Objective: a strain normal to the plane of 1.214 % ± 0.100 % for GaP (zinc blende), reached by adjusting the biaxial strain in the (110) plane. Method: LDA, run in CP2K 2026.2. No settings other than -2, -1, +1 and +2 % can be run.

Run 1 at +1 %: −0.521 %.

Status: the value is too low. It is known that a crystal that is stretched in a plane usually gets thinner across it. Setting −1 % lies on the side this indicates, and its result is 0.572 %.

A straight line through the last two runs reaches the target at about −2.2 %. The nearest available setting, −2 %, gives 1.200 %.

This agrees with the target within tolerance, which ends the search.